Selecting one of the crystals that contain tungsten by its formation energy

The search looks among 8 crystals that contain tungsten for one with a formation energy of −2.08 eV/atom, within 0.03 eV/atom. Each candidate is calculated in turn with PBE+D3(BJ) in GPAW 26.7.0.

For each candidate, the mean nearest-neighbour distance was calculated earlier. These values appear below.

```
candidate   structure  mean nearest-neighbour distance (Å)
WSnSe2S2        P-6m2                               2.6062
WMo3S8           Imm2                               2.4005
W3MoSe3S5          Pm                               2.4360
W2TeS3          P-6m2                               2.4900
NbWO4              Cm                               2.0336
W3SnTe4S4        P3m1                               2.5972
TaWS4            C2/m                               2.4228
Nb2W2Se5S3       P3m1                               2.4999
```

Earlier results for crystals that contain tungsten show that those with a larger mean nearest-neighbour distance mostly have a higher formation energy. This trend guided the choice of candidates.

The search starts with W3SnTe4S4. The result is −0.36 eV/atom.

This is too high. A crystal with a smaller mean nearest-neighbour distance is next. This is NbWO4, with a mean nearest-neighbour distance of 2.0336 Å. It gives −2.09 eV/atom.

The crystal meets the condition. The search took two runs.